# Identifying a crystal with a prescribed mean nearest-neighbour distance among crystals that contain oxygen

Calculations with CHGNet 0.3.0 in the chgnet package are used to find, among 10 crystals that contain oxygen, a crystal with a mean nearest-neighbour distance of 1.189 Å, within 0.010 Å. The candidates are treated one at a time. Each candidate is listed below together with its mean atomic mass, which is already known.

| candidate | mean atomic mass (u) |
|---|---|
| AgSbO3 (R-3) | 55.53 |
| SrCd2O3 (Cmmm) | 60.07 |
| TaVO5 (Pmn2_1) | 44.56 |
| TiFe3O6 (R3) | 31.14 |
| TaNb3O8 (C2/m) | 48.97 |
| ZnFeNiO4 (Imma) | 34.84 |
| GdH3O3 (P6_3/m) | 29.75 |
| BaSrTiRuO6 (P4mm) | 46.99 |
| NbAsO4 (Cmcm) | 38.64 |
| SrNbO3 (Pnma) | 45.70 |

The choice of candidates draws on earlier results for crystals that contain oxygen, which indicate that a higher mean atomic mass mostly goes together with a larger mean nearest-neighbour distance.

The calculation for SrNbO3, taken first, gives 2.166 Å. Since the result exceeds the target, the next candidate is chosen with a lower mean atomic mass. This is GdH3O3, with a mean atomic mass of 29.75 u, and its calculation yields 1.187 Å. As this value is within the tolerance of the target, the search is concluded, and this crystal is the one sought.